Among 13 films with (10-10) faces, we look for one whose maximum atomic spin moment is 0.98 μB, allowing 0.10 μB. Each candidate's maximum atomic spin moment is calculated in turn using PBE in Quantum ESPRESSO. From earlier calculations, the density of states near the Fermi level of each candidate is already known, and the values are listed below.

| candidate | crystal structure | film | DOS within 0.2 eV of the Fermi level (states/eV per atom) |
|---|---|---|---|
| CoCu(10-10) | P-3m1 | 4.4 Å | 0.90 |
| NiPd(10-10) | R-3m | 6.2 Å | 1.61 |
| ZnCo(10-10) | P6/mmm | 15.5 Å | 0.80 |
| MnBi(10-10) | NiAs type | 7.5 Å | 0.49 |
| Hf2CrN3(10-10) | P-3m1 | 8.2 Å | 0.36 |
| CoRh(10-10) | R-3m | 3.8 Å | 1.58 |
| Ni3Pt(10-10) | – | 9 Å, Pt at the surface | 1.70 |
| Nb3Mn3Bi2As4(10-10) | – | 9 Å, Bi at the surface | 0.76 |
| NiRu3(10-10) | – | 9 Å, Ni at the surface | 1.59 |
| CoRu(10-10) | P-3m1 | 9.2 Å | 1.17 |
| FeSi(10-10) | NiAs type | 7.2 Å | 0.87 |
| FeGe(10-10) | P6/mmm | 5.7 Å | 0.65 |
| FeNi(10-10) | R-3m | 4.4 Å | 1.17 |

Within films with (10-10) faces, those with a higher density of states near the Fermi level have in earlier results mostly shown a smaller maximum atomic spin moment, so the density of states near the Fermi level serves as a guide when choosing among the candidates.

The first candidate is CoRu(10-10), whose maximum atomic spin moment comes out at 1.87 μB. Since the result is above the target, we turn to a crystal with a higher density of states near the Fermi level, namely CoRh(10-10) (1.58 states/eV per atom). It gives 2.10 μB. Contrary to the rule of thumb, CoRh(10-10) takes us further from the target. The density of states near the Fermi level evidently does not decide everything, and we go on from here. Since the result is above the target, we turn to a crystal with a higher density of states near the Fermi level, namely NiPd(10-10) (1.61 states/eV per atom). It gives 0.93 μB. The search is thus finished after three runs, since this crystal is the one we set out to find.